I looked for the biaxial strain in the (001) plane at which the minimum direct gap of Ga2O3 (C2/m) hits 2.071 eV (tolerance 0.030 eV), using PBEsol in VASP. Runs are only available at -1.2, 0, +1.2 and +2.4 %.

A first run at 0 % gives 2.232 eV.

That is too high, and one run doesn't tell which way to go, so I tried -1.2 %: 2.383 eV.

A linear estimate from the last two runs points to about +1.3 %, so I ran the nearest setting, +1.2 %: 2.053 eV.

That meets the target of 2.071 eV within the tolerance, so no further runs are needed.